### Identifying a crystal with a target formation energy among crystals that contain gallium

The task was to identify which of 15 crystals that contain gallium has a formation energy of -0.3450 eV/atom within 0.0400 eV/atom. The formation energy was computed successively for individual candidates with PET-OMAD-S in UPET.

Values of the mean nearest-neighbour distance from earlier calculations are collected for all candidates in the following table.

| candidate | mean nearest-neighbour distance (Å) |
|---|---|
| GaIr2Bi (P-6m2) | 2.612 |
| Ga6SbAs4P (P3m1) | 2.447 |
| Ga2In3Sb4P (R3m) | 2.629 |
| GaB2SbAs2 (I-4m2) | 2.208 |
| Al3GaAs3P (Pmm2) | 2.413 |
| AlGa3As3N (Cm) | 2.188 |
| Ga3As2P (P3m1) | 2.402 |
| GaIn2As3 (I-4m2) | 2.555 |
| Ga5InSb5As (Cm) | 2.601 |
| Ga2SbN (P3m1) | 2.246 |
| Al2GaInN4 (P-42m) | 1.946 |
| AgGaS2 (Pmn2_1) | 2.291 |
| Ga4Sb3P (Cm) | 2.507 |
| Ga2In3As3P2 (R3m) | 2.485 |
| YGaN2 (I-42d) | 2.045 |

Earlier results establish a tendency within crystals that contain gallium: those with a larger mean nearest-neighbour distance mostly have a higher formation energy. The candidates were chosen with this in mind. The calculation for GaIn2As3, taken first, gives -0.2193 eV/atom. With the value above the target, the search moved to Ga2In3As3P2, a crystal with a smaller mean nearest-neighbour distance (2.485 Å), which gives -0.2344 eV/atom. A straight line through the two most recent results meets the target at a mean nearest-neighbour distance near 1.972 Å. The nearest remaining candidate, Al2GaInN4 with 1.946 Å, gives -0.8478 eV/atom. Linear estimation from the two most recent results points to a mean nearest-neighbour distance of about 2.388 Å. Among the remaining crystals, Ga3As2P, with 2.402 Å, is closest and gave -0.3301 eV/atom. With the tolerance met, this crystal is identified as the one sought.